The target is a volume per atom of 13.21 Å³ for WSi2 (I4/mmm), with a tolerance of 0.02 Å³. The setting to be varied is the strain along [110] under uniaxial stress. All runs use PBEsol in GPAW 26.7.0. The choice of setting is limited. A run can be made at -2, -1, 0, +1 and +2 % only.

The first setting is 0 %. It gives 13.41 Å³.

The current value is too high. We recall that stretching a crystal usually gives it more volume. This points to -1 % as the next setting, and the calculation gives 13.32 Å³.

A straight line through the two latest results suggests about -2.2 %. Since -2 % is the nearest setting, we run there. It gives 13.22 Å³.

The target of 13.21 Å³ is thus met. The search required three runs.